Which of 12 films that contain boron has a density of states near the Fermi level of 0.317 states/eV per atom, within 0.020 states/eV per atom? We calculate the density of states near the Fermi level one candidate at a time with r2SCAN in VASP.

We already have the mean nearest-neighbour distance for all candidates from earlier calculations. Here they are:

| candidate | crystal structure | film | mean nearest-neighbour distance (Å) |
|---|---|---|---|
| ThB12(001) | Fm-3m | 7.6 Å | 1.7636 |
| MgAlB4(100) | Immm | 7.6 Å | 1.9159 |
| TaVB4(10-11) | – | 8 Å, Ta at the surface | 1.8757 |
| CrB4(010) | Pnnm | 5.4 Å | 1.7377 |
| AlB2(11-20) | P6/mmm | 7.5 Å | 1.9029 |
| TaB2(11-20) | P6/mmm | 6.2 Å | 1.9790 |
| HfVB4(10-11) | – | 8 Å, Hf at the surface | 1.8861 |
| Ni2B(101) | I4/mcm | 8.0 Å | 2.0369 |
| W2B(101) | I4/mcm | 3.6 Å | 2.1806 |
| ZrBeB(11-20) | P-6m2 | 8.5 Å | 2.0946 |
| MoB(001) | Cmcm | 6.1 Å | 2.0314 |
| YB2(11-20) | P6/mmm | 11.5 Å | 2.0729 |

In earlier results for films that contain boron, the ones whose mean nearest-neighbour distance is larger mostly have a density of states near the Fermi level that is higher, so the mean nearest-neighbour distance is a useful guide here. To start, we calculate W2B(101) and get 0.680 states/eV per atom. The value lies above the target, and HfVB4(10-11), whose mean nearest-neighbour distance of 1.8861 Å is smaller, is tried next. The result is 0.305 states/eV per atom. With that, the crystal we were after is found, after two runs.